**Cd4SiSnO8 (P2/m): band gap as controlled by pressure**

Using r2SCAN in VASP, the pressure was adjusted from run to run to bring the band gap of Cd4SiSnO8 (P2/m) to 1.301 eV, within 0.010 eV. The available settings are limited to 0, 1.5, 3, 4.5 and 6 GPa.

Starting at 1.5 GPa, the value obtained is 1.251 eV. Being too low, the first result leaves the direction open. A second run at 4.5 GPa returns 1.350 eV.

Drawing a straight line through the last two results puts the target near 3.0 GPa. At 3 GPa, the nearest setting available, the value is 1.302 eV. The result falls within the tolerance, which completes the search.

Each run mentioned above appears in the table that follows, listed in the order in which it was carried out.

```
pressure (GPa)  band gap (eV)
1.5                     1.251
4.5                     1.350
3                       1.302
```